**Exercise: setting the lattice parameter c of AlGaIn2S6 (P-6m2) by changing the pressure**

At which pressure does the lattice parameter c of AlGaIn2S6 (P-6m2) reach 15.37 Å, within 0.01 Å? We answer this with PBE calculations in GPAW 26.7.0. In this exercise, calculations are limited to 0, 0.5, 1 and 1.5 GPa.

The calculation at 0.5 GPa comes out at 15.44 Å.

So far the value is too high. Since pressure usually shortens the lattice parameters, the next run uses 1.5 GPa, which gives 15.37 Å. This lies within the tolerance of the target, so no further runs are needed.